**Which biaxial strain in the (0001) plane gives W2Mo2SeS7 (P3m1) the wanted density**

We search for the biaxial strain in the (0001) plane that brings the density of W2Mo2SeS7 (P3m1) to 6.74 g/cm³, allowing 0.01 g/cm³, using MACE-MPA-0+D3(BJ) in MACE 0.3.16. The available runs cover -1.5, -1, -0.5 and 0 % and no other settings.

A first run at -0.5 % yields 6.64 g/cm³. The current result is too low, and stretching a crystal usually lowers its density. The search accordingly continues with -1.5 % and obtains 6.74 g/cm³. The result is close enough to 6.74 g/cm³, and no further runs are needed.